Target: a strain normal to the plane of 0.69 % for Li2MnO3 (C2/m), within 0.10 %. Setting: biaxial strain in the (001) plane. Method: LDA in VASP. Calculations are available only at -3, -1.5, +1.5 and +3 %.

The first run, at +1.5 %, gives -0.69 %. So far the value is too low. The next setting is -3 %, chosen because a crystal that is stretched in a plane usually gets thinner across it. It gives 1.45 %. A linear estimate from the last two runs gives about -1.4 %. We run at -1.5 %, the closest setting, and obtain 0.71 %. The result lies within the tolerance. The search ends after three runs.